**Searching among films with (100) faces that contain phosphorus for a given net spin moment per atom**

This section searches 8 films with (100) faces that contain phosphorus for a crystal with a net spin moment per atom of 1.011 μB, to within 0.020 μB. Each candidate in turn is calculated in GPAW with PBE.

The table that follows lists the mean nearest-neighbour distance of each candidate, taken from earlier calculations.

```
candidate,crystal structure,film,mean nearest-neighbour distance (Å)
KMnP(100),P4/nmm,3.8 Å,2.55
CrFeBP(100),Pmn2_1,5.1 Å,2.12
CaCo2P2(100),I4/mmm,7.7 Å,2.29
Mn3BP2(100),–,"8 Å, B at the surface",2.17
MnP(100),Pnma,7.8 Å,2.29
Mn3P2Te(100),–,"8 Å, Te at the surface",2.37
VMnP(100),P4/nmm,3.5 Å,2.39
Mn3AsP2(100),–,"8 Å, As at the surface",2.35
```

Among films with (100) faces that contain phosphorus, a larger mean nearest-neighbour distance has mostly gone together with a larger net spin moment per atom in earlier results, and the search makes use of this. We begin with CrFeBP(100), which gives 0.607 μB. With the last value too low, MnP(100) is taken next, as its mean nearest-neighbour distance (2.29 Å) is larger. The calculation yields 1.003 μB. Here the target of 1.011 μB is met, and the crystal in question has been found after two runs.